We sought the share of Nb replaced by V at which the formation energy of YNb6Sn6 (P6/mmm) reached -0.2721 eV/atom to within 0.0020 eV/atom, using r2SCAN calculations in GPAW 26.7.0. The search was limited to the settings for which runs were possible, namely 0, 16.7, 66.7, 83.3 and 100 %.

The search began at 66.7 %, with a result of -0.2886 eV/atom. The value was below the target, and the direction was not yet known, so we tried 83.3 % next. This gave -0.2787 eV/atom. A linear estimate from the last two runs put the target near 94 %, so we ran at 100 %, the closest setting available. It gave -0.2731 eV/atom. That result lay close enough to the target of -0.2721 eV/atom, so no further runs were made.

For reference, the table gives every run in the order it was made.

| share replaced (%) | formation energy (eV/atom) |
|---|---|
| 66.7 | -0.2886 |
| 83.3 | -0.2787 |
| 100 | -0.2731 |